**Locating a wanted band gap among crystals of space group I4/mmm that contain oxygen**

One candidate at a time, calculations with AM05 in VASP 6.6.1 determine the band gap until one of 10 crystals of space group I4/mmm that contain oxygen gives 2.056 eV within 0.200 eV. The table below lists the volume per atom for each candidate, taken from earlier calculations.

| candidate | volume per atom (Å³) |
|---|---|
| Sr2SiO4 | 11.989 |
| Ca2SiO4 | 10.569 |
| Sr3Ti2O7 | 12.864 |
| La2CuO4 | 14.068 |
| Ba2GeO4 | 14.707 |
| BaO2 | 16.244 |
| Ba2SnO4 | 16.328 |
| Bi2SeO2 | 18.285 |
| CsO2 | 23.459 |
| Ba2ZrO4 | 16.680 |

In earlier results for crystals of space group I4/mmm that contain oxygen, the band gap is mostly smaller when the volume per atom is larger. The candidates are chosen with this in mind. The search starts with Ba2GeO4, whose band gap comes out at 2.530 eV. That is too high, so the next candidate has a larger volume per atom: BaO2, with a volume per atom of 16.244 Å³. It gives 2.177 eV. This matches the target of 2.056 eV, and the search ends after two runs.